### Finding the biaxial strain in the (001) plane that gives WSiGe (Cm) its target mean nearest-neighbour distance

This memo tracks a search: for WSiGe (Cm), what biaxial strain in the (001) plane brings the mean nearest-neighbour distance to 2.639 Å within 0.001 Å? Each run uses PET-OMat-S in UPET 0.3.1. Keep in mind that the calculations can only be done at -1, 0, +1 and +2 %.

The first run, at +2 %, gives 2.647 Å.

So far the result is too high. We know that stretching a crystal usually moves its atoms apart, so that points to +1 % as the next setting. It gives 2.639 Å. Close enough to the target of 2.639 Å, so we are done after two runs.